The task is to find the share of S replaced by Te for which the mean nearest-neighbour distance of GeSn3Se4S4 (single layer) equals 2.739 Å, allowing 0.009 Å. Runs are done with PBEsol in VASP 6.6.1. Possible settings for the runs: 0, 25, 50, 75 and 100 % only.

Run 1, at 75 %, gives 2.660 Å. Since the value is too low and one run cannot show the trend, a run at 25 % follows. It gives 2.574 Å. The value moved the wrong way. Switched to the opposite side, 100 %, which gives 2.734 Å. That meets the target of 2.739 Å within tolerance. No further runs needed.